Using MACE-MPA-0 in MACE 0.3.16, I searched for the biaxial strain in the (010) plane at which MgCoGeO4 (Imma) has a density of 4.85 g/cm³, to within 0.01 g/cm³. The available runs cover -0.5, 0, +0.5 and +1 % and nothing in between.

I start at +1 % and get 4.77 g/cm³.

With the value too low, I used what is known from physics: stretching a crystal usually lowers its density. That pointed me to +0.5 %, and the run gave 4.80 g/cm³.

The linear estimate from the last two points is -0.33 %. I take -0.5 % as the nearest available setting. It gives 4.85 g/cm³.

That meets the target: at -0.5 % the value is 4.85 g/cm³, reached after three runs.